At which share of Se replaced by S does the lattice parameter a of AgBiSe2 (R-3m) reach 4.055 Å, within 0.007 Å? This is answered here by calculations with PET-OMat-S in UPET 0.3.1. The runs were limited to 0, 12.5, 75 and 100 %, and any answer has to be chosen from among these settings.

A first calculation at 75 % yields 4.093 Å. This is too high, and with only one run it is not yet clear which way to go. A second run is therefore made at 12.5 %, giving 4.177 Å. The last step went the wrong way, so the next run is on the other side, at 100 %. It gives 4.051 Å. The value is within the tolerance, which completes the search after three runs. Exactly 4.055 Å would lie at about 97.6 %, according to an interpolation between the runs.